A search of crystals of space group Pmn2_1 for a given Debye temperature

Task: find which of 11 crystals of space group Pmn2_1 has a Debye temperature of 420.18 K, within 10.00 K. Debye temperature is calculated one candidate at a time with SevenNet-l3i5 in SevenNet 0.13.0.

Earlier calculations give the mean nearest-neighbour distance for each candidate:

| candidate | mean nearest-neighbour distance (Å) |
|---|---|
| TiSiO4 | 1.8343 |
| InNi2Bi | 2.6429 |
| Cu2HgSiTe4 | 2.6094 |
| Ni2PI | 2.3200 |
| ZnAg2SiS4 | 2.2705 |
| BaSrZr2O6 | 2.2288 |
| Zr2SO3 | 2.2555 |
| TiMoSi2 | 2.5104 |
| PbSO4 | 1.6599 |
| Ir2SiGe | 2.4740 |
| PdPtGe2 | 2.5076 |

For crystals of space group Pmn2_1, earlier results link a larger mean nearest-neighbour distance to a lower Debye temperature in most cases. This trend guides which candidate comes next. BaSrZr2O6 is calculated first and gives 494.04 K. The result is above target. Next is Ni2PI, with a larger mean nearest-neighbour distance of 2.3200 Å, giving 217.97 K. A straight line through the last two results puts the target at a mean nearest-neighbour distance of about 2.2532 Å. Closest among those left is Zr2SO3 (2.2555 Å), which gives 420.14 K. The result lies within the tolerance, so the search stops at this crystal.